This memo sets out a search among 14 crystals of space group P4/mmm for a density of 6.9 g/cm³ within 0.3 g/cm³, calculating one candidate at a time with PBE in SIESTA.

The mean atomic mass of each candidate is already known and is listed below.

\begin{tabular}{lr}
\hline
candidate & mean atomic mass (u) \\
\hline
BaFe2PbO6 & 55.22 \\
CaMgH4 & 11.40 \\
Ba2ZrSnO6 & 58.06 \\
Al3Ag & 47.20 \\
Al3CoNi2 & 42.88 \\
Ag2BrCl & 82.77 \\
Rh2Pb2O5 & 77.80 \\
K2ReCl2F4 & 45.70 \\
BaZr2PbO6 & 62.30 \\
PdPt & 150.75 \\
MgVPCl & 35.42 \\
Ca2SO & 32.05 \\
Sr2HfRuO6 & 55.08 \\
NaInO & 51.27 \\
\hline
\end{tabular}

Earlier results for crystals of space group P4/mmm show that those with a higher mean atomic mass mostly have a higher density. This guides the choice of candidates. First candidate: K2ReCl2F4, giving a density of 3.5 g/cm³. This is below the target, so a crystal with a higher mean atomic mass was chosen next: Rh2Pb2O5, whose mean atomic mass is 77.80 u. It gives 9.2 g/cm³. From the last two results, a linear estimate puts the target at a mean atomic mass of roughly 64.85 u. Among those left, BaZr2PbO6 is nearest with 62.30 u. It yielded 6.9 g/cm³. The result lies within tolerance of the target of 6.9 g/cm³, so the search closes with this crystal.